This section determines the strain along [0001] under uniaxial stress at which the minimum direct gap of MgScGaO4 (R3m) equals 3.17 eV to within 0.01 eV, using TPSS calculations in VASP. Prior to these calculations, all structures were relaxed with PBE. The available runs are restricted to 0, +1.5, +3 and +4.5 %, and no intermediate settings can be computed.

The initial run is made at 0 % and yields 3.25 eV.

The search began at an extreme of the available settings. The value obtained there was too high, which leaves only settings on one side. Of these, +1.5 % is taken next and gives 3.18 eV.

This value meets the target of 3.17 eV within the tolerance, and no further run is needed.